**Search of films with (001) faces for a crystal of given ionisation energy**

Question: which of 14 films with (001) faces reaches an ionisation energy of 4.217 eV, within 0.200 eV? I compute candidates one by one using PBE in CP2K 2026.2. Earlier calculations supply the following mean nearest-neighbour distances for the candidates.

```
candidate     crystal structure    film  mean nearest-neighbour distance (Å)
PtSnS(001)                P2_13   9.2 Å                               2.4359
ScN(001)              rock salt   6.7 Å                               2.2012
AlN(001)              rock salt  10.1 Å                               2.0222
Ba2PbO4(001)             I4/mmm  13.4 Å                               2.3587
Cs2CdF4(001)             I4/mmm  22.3 Å                               2.4943
Sc2AlN3(001)               Immm  18.3 Å                               2.1071
SnTe(001)             rock salt  16.0 Å                               3.0856
ZrGeO4(001)              I4_1/a  10.5 Å                               1.8561
TaNO(001)                P2_1/c   7.7 Å                               1.9355
ZrTiO4(001)                P2/c  10.2 Å                               1.9332
HfSnO4(001)                P2/c   5.3 Å                               2.0528
MgO(001)              rock salt  10.5 Å                               2.1326
RbF(001)              rock salt   5.7 Å                               2.7624
HfGeO4(001)              I4_1/a  10.4 Å                               1.8510
```

Earlier results for films with (001) faces show that those with a larger mean nearest-neighbour distance mostly have a lower ionisation energy. I use this to guide the choice.

The search begins with ZrTiO4(001), with an ionisation energy of 6.182 eV.

That is too high, so I turn to a crystal with a larger mean nearest-neighbour distance: Cs2CdF4(001), at 2.4943 Å. It gives 5.494 eV.

Too high. I pick RbF(001), with a larger mean nearest-neighbour distance of 2.7624 Å, and get 5.532 eV.

The run for RbF(001) goes against the tendency. Other factors besides the mean nearest-neighbour distance matter. Since the result is too high, we go to a larger mean nearest-neighbour distance: SnTe(001), at 3.0856 Å, gives 4.356 eV.

This crystal meets the target, which ends the search after four runs.